The task is to find the biaxial strain in the (001) plane at which the band gap of MgF2 (rutile) reaches 7.211 eV, within 0.010 eV, using PBE calculations in FLEUR. Structures used here come from an earlier relaxation with PBEsol. The available settings were limited to -3.6, -2.4, -1.2 and 0 %.

Starting at 0 %, the calculation gives 7.054 eV. With the first setting already at the limit of the range and its result too low, every remaining candidate lies on one side. Next in line is -1.2 %, with a result of 7.138 eV.

According to a straight line through the two latest runs, the target should be met near -2.2 %. The nearest setting, -2.4 %, gives 7.218 eV. That result lies close enough to 7.211 eV, so no further run is needed.